For ZrTiS4 (P-3m1), the task is to locate the pressure that gives a mean nearest-neighbour distance of 2.5029 Å, with a tolerance of 0.0006 Å. The runs are done with optB88-vdW in SIESTA. The calculations can only be run at the following settings: 0, 0.5, 1, 1.5 and 2 GPa.

The search begins at 0 GPa, where the value is 2.5112 Å.
Our current result is too high. We know from physics that pressure usually brings the atoms closer together. This points to 1 GPa as the next setting, and the calculation gives 2.5053 Å.
A straight line through the last two runs reaches the target at about 1.41 GPa. The nearest setting available is 1.5 GPa, which gives 2.5026 Å.
This result is close enough to the target of 2.5029 Å, and the search stops after three runs.